# Thickness of a hydrogen-capped film with (10-10) faces as a control parameter for the band gap of SiC (wurtzite)

The aim was to identify the thickness of a hydrogen-capped film with (10-10) faces at which SiC (wurtzite) has a band gap of 2.65 eV, within 0.02 eV. To this end, PBE calculations were carried out with VASP. The available settings are restricted to 8, 10.7, 13.4 and 16.1 Å.

A first run at 16.1 Å gave 2.55 eV. The first run was performed at an end of the range of settings and fell short of the target. The remaining candidates therefore lay on one side only, and the calculation was repeated with 13.4 Å, giving 2.64 eV. The target of 2.65 eV is thus met within the tolerance, and the search was concluded after two runs.